## Density of states near the Fermi level of K2TaCl6 (Fm-3m) as a function of pressure

The target is a density of states near the Fermi level of 0.718 states/eV per atom ± 0.009 states/eV per atom for K2TaCl6 (Fm-3m). The required pressure is found from PBEsol runs in VASP. The accessible settings are restricted to 0, 0.5, 1 and 2 GPa.

The run at 0.5 GPa returns 0.759 states/eV per atom. A second point is needed, as the value is too high and its trend unknown. At 2 GPa, it is 0.691 states/eV per atom. From a straight line through the last two points, the target lies near 1.40 GPa. The run at 1 GPa, closest to it, yields 0.734 states/eV per atom. No available setting reaches the target of 0.718 states/eV per atom within tolerance. The results for the neighbours 1 GPa and 2 GPa lie on either side, with 1 GPa closest at 0.734 states/eV per atom. A straight line between them meets the target at about 1.37 GPa.